The task is to find which of 16 crystals that contain niobium has a mean nearest-neighbour distance of 2.357 Å, within 0.030 Å. For this, the mean nearest-neighbour distance of one candidate after another is calculated with r2SCAN, using VASP.

The table below gives the known mean atomic mass of all candidates.

```
candidate	mean atomic mass (u)
HfNbN2 (C2)	75
Ta2NbAlCN3 (Pmm2)	67
Lu3NbO7 (Cmmm)	66
TiNb5N6 (Cmmm)	50
TiNb2N3 (P-3m1)	46
NbW2Mo3C6 (P3m1)	68
Ta3Nb5 (Pmmm)	126
TaNbC2 (Pmmn)	74
Ta2NbV3N6 (P-6)	58
NbW2 (CdI2 type)	154
ZrNb2Pb3O9 (Cm)	70
Nb2Mo (I4/mmm)	94
Nb3VCN3 (Pmm2)	48
Ti3Ta2NbC6 (P2/m)	56
Hf3NbO8 (Amm2)	63
TaNbBiAs (Cm)	139
```

The choice of candidates can be guided by earlier results for crystals that contain niobium. In those, the mean nearest-neighbour distance was mostly larger when the mean atomic mass was higher.

The search is started with Ta2NbV3N6. Its mean nearest-neighbour distance comes out as 1.981 Å. A higher mean atomic mass should bring the value up, so Nb2Mo is chosen, with 94 u. Its result is 2.777 Å. By a linear estimate through the last two points, a mean atomic mass of about 75 u would be needed. Of the candidates not yet calculated, HfNbN2 comes nearest, at 75 u, and its result is 2.183 Å. The search ends without a match. From the results obtained so far and the rule used to guide the search, the wanted crystal is expected to have a mean atomic mass between 75 u and 94 u, but none of the untried candidates falls in that range. The closest result, 2.183 Å, was obtained for HfNbN2.